## Search over biaxial strain in the (0001) plane for a chosen band gap of MgO (wurtzite)

The band gap of MgO (wurtzite) was to be brought to 3.33 eV, within 0.01 eV, by choosing the biaxial strain in the (0001) plane. Each run used PBE in Quantum ESPRESSO 7.5. Runs were possible only at 0, +0.75, +1.5 and +2.25 %.

A first calculation at 0 % returned 3.42 eV. Since the opening run sat at the edge of the available settings and came out too high, only one direction was left to search. +1.5 % followed and returned 3.25 eV. A straight line through the two latest runs gave about +0.79 % for the target, so the next run was at +0.75 %, the closest available. It gave 3.33 eV. This was within the tolerance, and the search for 3.33 eV ended after three runs.